### Density of FeCoNiPd (P2/m) as a function of biaxial strain in the (001) plane

The aim is to set the biaxial strain in the (001) plane so that FeCoNiPd (P2/m) reaches a density of 9.77 g/cm³, to within 0.01 g/cm³. Calculations with WC in SIESTA 5.4.2 are used for this. The available settings are -0.5, 0, +0.5 and +1 %. No others can be run.

At −0.5 %, the starting point, the value is 9.84 g/cm³. The result so far is too high. Physics gives a guide here: stretching a crystal usually lowers its density. Following it, we choose 0 % and obtain 9.77 g/cm³. This is within the tolerance, so the search ends.